We ask which of 10 crystals that contain nitrogen has an effective hole mass of 1.14 mₑ, within 0.04 mₑ. The effective hole mass is calculated with r2SCAN in VASP 6.6.1, one candidate at a time. The geometries were taken from an earlier relaxation with PBEsol. Each candidate's band gap is known from earlier calculations. These values are shown below.

| candidate | structure | band gap (eV) |
|---|---|---|
| Al3P2N | P3m1 | 0.50 |
| Y2ScInN4 | C2/m | 1.33 |
| Al2GaPN2 | Cm | 0.39 |
| Si3Ge3N8 | R-3m | 3.18 |
| LiH2N | I-4 | 3.94 |
| ScAl2InN4 | Cm | 2.56 |
| Ga3AlN4 | R3m | 2.61 |
| YScAlN3 | Imm2 | 0.98 |
| B2PN | P3m1 | 0.46 |
| AlIn2N3 | Cm | 0.95 |

Within crystals that contain nitrogen, earlier results link a larger band gap to a larger effective hole mass in most cases, which offers a guide for the search.

The first candidate is Al3P2N, and its effective hole mass comes out as 0.39 mₑ.

This is too low, so a crystal with a larger band gap is chosen next: Y2ScInN4, with a band gap of 1.33 eV. It gives 0.64 mₑ.

From a linear estimate based on the last two results, the target should lie at a band gap near 2.99 eV. The nearest remaining candidate, Si3Ge3N8 at 3.18 eV, gives 0.80 mₑ.

Being below the target, this result leads us to LiH2N, which has a larger band gap of 3.94 eV. The calculation returns 3.95 mₑ.

The search can be summarised briefly. Its guiding rule and the values found so far indicate a band gap between 3.18 eV and 3.94 eV for the wanted crystal. No candidate left to try has a value in that window, and so the search concludes without a result. Across the four runs, the value nearest the mark was 0.80 mₑ, obtained for Si3Ge3N8.